At what pressure does the maximum zone-centre phonon frequency without LO shift of AgW (CsCl type) reach 170.7 cm⁻¹, within 1.0 cm⁻¹? Calculations with MACE-MPA-0 in MACE are used to answer this. Calculations are available only at 0, 3, 6, 9 and 12 GPa.

At 0 GPa, the first run yields 150.3 cm⁻¹. With the extreme setting already giving too low a value, only settings in one direction are left to test. Next is 6 GPa, with a result of 164.2 cm⁻¹. The last two runs, joined by a straight line, point to about 8.8 GPa. At 9 GPa, the nearest available setting, the result is 170.9 cm⁻¹. The target value 170.7 cm⁻¹ is reached within the tolerance, which ends the search.